Among 12 crystals of space group P-4m2, the workflow seeks one with a maximum zone-centre phonon frequency without LO shift within 20 cm⁻¹ of 620 cm⁻¹, calculating the maximum zone-centre phonon frequency without LO shift with MACE-MPA-0 in MACE 0.3.16 for one candidate at a time. Earlier calculations give the mean nearest-neighbour distance of each candidate:

| candidate | mean nearest-neighbour distance (Å) |
|---|---|
| HfSnO4 | 2.055 |
| SrNi2Sb2 | 2.686 |
| Hf3SnS8 | 2.518 |
| KYMgN2 | 2.403 |
| Mn2CoCuSb2 | 2.554 |
| Co3Ni3CuPt | 2.518 |
| Ti2MnAl2FePt2 | 2.613 |
| RbTiCuN2 | 2.215 |
| AlBP2 | 2.111 |
| Zr2HfSiO8 | 1.985 |
| Ca2PbP2 | 2.965 |
| ScNbO4 | 2.034 |

Within crystals of space group P-4m2, candidates with a larger mean nearest-neighbour distance have mostly shown a lower maximum zone-centre phonon frequency without LO shift in earlier results, which directs the selection.

SrNi2Sb2 comes first and gives 180 cm⁻¹.

Since the value is too low, the next candidate is Zr2HfSiO8, whose mean nearest-neighbour distance is smaller (1.985 Å). Result: 704 cm⁻¹.

A straight line through the last two results puts the target at a mean nearest-neighbour distance of about 2.097 Å. Of the remaining candidates, AlBP2 comes nearest (2.111 Å) and gives 455 cm⁻¹.

The last two results give a linear estimate of about 2.028 Å for the mean nearest-neighbour distance, so ScNbO4, at 2.034 Å, is next. It gives 613 cm⁻¹.

The crystal therefore meets the target 620 cm⁻¹, which completes the search.